# Searching sheets that contain sulfur for a given electron affinity

The goal is to find, among 14 sheets that contain sulfur, a crystal whose electron affinity is 4.574 eV to within 0.070 eV. The electron affinity was computed with vdW-DF-cx in SIESTA, candidate by candidate. The structures themselves come from an earlier relaxation with PBE+D3(BJ), not with the method used here.

Here is the band gap for each candidate, taken from earlier calculations:

| candidate | form | band gap (eV) |
|---|---|---|
| InS | turned 180°, S over In | 1.435 |
| W2MoS6 | single layer | 1.857 |
| WMoS4 | single layer | 1.835 |
| SnS2 | 5 layers | 1.254 |
| ZrHfS4 | single layer | 1.028 |
| WS2 | single layer | 1.965 |
| Ti2Sn3S10 | single layer | 0.864 |
| MoSeS | 2 layers | 0.922 |
| Sn2SeS3 | 3 layers | 1.152 |
| MoTeS | 2 layers | 0.833 |
| ZrHf3S8 | 2 layers | 1.002 |
| Hf2TiSnS8 | single layer | 0.593 |
| Ga3SeS2 | single layer | 2.348 |
| HfS2 | 2 layers | 1.061 |

Earlier results for sheets that contain sulfur show that a larger band gap mostly goes with a smaller electron affinity, so that's a useful guide for picking the next candidate. Starting with SnS2, the calculated electron affinity is 5.364 eV. That's above the target. Next is WMoS4, whose band gap is larger at 1.835 eV, and it gives 4.156 eV. The linear estimate from the last two results is a band gap of about 1.634 eV. InS comes closest among those left, with 1.435 eV, and gives 4.567 eV. It's within the tolerance, so this is the one. Total: three runs.